Question: which pressure gives Mg5ZnO6 (Cmmm) a band gap of 2.87 eV, within 0.01 eV? It is answered by runs with LDA in GPAW. The crystal structures were relaxed beforehand with another method, PBEsol. The setting must be one of 0, 2.5, 5 and 7.5 GPa, as no other runs are possible.

Run one is made at 0 GPa and gives 2.79 eV.

Result of the first run: too low, at an extreme setting. That leaves the settings on one side only. Next: 5 GPa, which gives 2.95 eV.

The straight line through the last two points meets the target near 2.5 GPa. Next, then, is 2.5 GPa, with 2.87 eV.

With 2.87 eV at 2.5 GPa, the target of 2.87 eV is met after three runs.